This entry follows a search through 11 crystals that contain gallium for an elastic constant C33 of 147.92 GPa, within 5.00 GPa. Each candidate is calculated in turn with PBEsol, using VASP. Earlier calculations give the formation energy of each candidate, listed below.

```
candidate    structure  formation energy (eV/atom)
Al2Ga2InAs5        R3m                     -0.3192
Zr2GaC        P6_3/mmc                     -0.8016
GaInS3             R32                     -0.5533
Ga3In2As4P       I-4m2                     -0.2534
Ga4SbP3         P6_3mc                     -0.2860
Ga2SbP           P-4m2                     -0.1901
Ga2InAs3          P3m1                     -0.2486
LiGaPb2O6        P-31m                     -1.1962
GaInBiAs         P-4m2                     -0.0362
Ga5As4P            R3m                     -0.3255
YAl2GaN4         P-42m                     -1.1281
```

In earlier results for crystals that contain gallium, the ones with a higher formation energy have mostly had a lower elastic constant C33. We use this to pick the next candidate. A first calculation for Zr2GaC gives an elastic constant C33 of 235.66 GPa. The result is above the target, so the next candidate should have a higher formation energy. Ga2SbP, with -0.1901 eV/atom, comes out at 102.89 GPa. Going by a linear estimate through the last two results, the target needs a formation energy of about -0.3975 eV/atom. Next is Ga5As4P, closest at -0.3255 eV/atom, which gives 149.82 GPa. That matches the target of 147.92 GPa, so the search ends here.